We want to find the biaxial strain in the (001) plane at which HfPtS4 (P2/m) has a density of 7.05 g/cm³, give or take 0.02 g/cm³. To find it, we run PBE+D3(BJ) calculations in the unnamed code. The available settings are limited to -0.8, 0, +0.8 and +1.6 %.

We start at 0 % and get 7.00 g/cm³.

Our current value is too low, and stretching a crystal usually lowers its density. The search therefore moves to −0.8 %, which gives 7.08 g/cm³. The target of 7.05 g/cm³ sits between the results for −0.8 % and 0 %, two neighbouring settings, but neither comes within the tolerance. The search therefore ends with no setting found. The closer result belongs to −0.8 % at 7.08 g/cm³, and a straight line between the two gives about −0.50 % as the point where the target would be met.